Which of 12 crystals of space group P-3m1 has a basal-plane thermal expansion coefficient at 300 K of 37 ×10⁻⁶/K, to within 1 ×10⁻⁶/K? To answer this, the basal-plane thermal expansion coefficient at 300 K is calculated with PBEsol in VASP for one candidate at a time. Earlier calculations provide the shear modulus for every candidate, as given in the following table.

\begin{tabular}{lr}
\hline
candidate & shear modulus (GPa) \\
\hline
SrAl2Si2 & 38.86 \\
Pb3TeSe2 & 29.01 \\
BaCd2P2 & 34.87 \\
K2PdC2 & 16.72 \\
Pb3Te2S & 28.10 \\
MgPb2Se3 & 28.75 \\
BaMg2P2 & 39.50 \\
SrZn2P2 & 44.41 \\
Zr2TaC2N & 190.49 \\
Al2GaN3 & 193.26 \\
TaMoC2 & 204.48 \\
Si3Sn & 41.55 \\
\hline
\end{tabular}

Earlier results for crystals of space group P-3m1 show that those with a higher shear modulus mostly have a smaller basal-plane thermal expansion coefficient at 300 K, and this guides the choice of candidates.

For MgPb2Se3, the first candidate, the calculation yields 16 ×10⁻⁶/K.

To raise the result, the search moves to a lower shear modulus, selecting K2PdC2 (16.72 GPa). The value obtained is 36 ×10⁻⁶/K.

This crystal is therefore the one sought, and the search ends.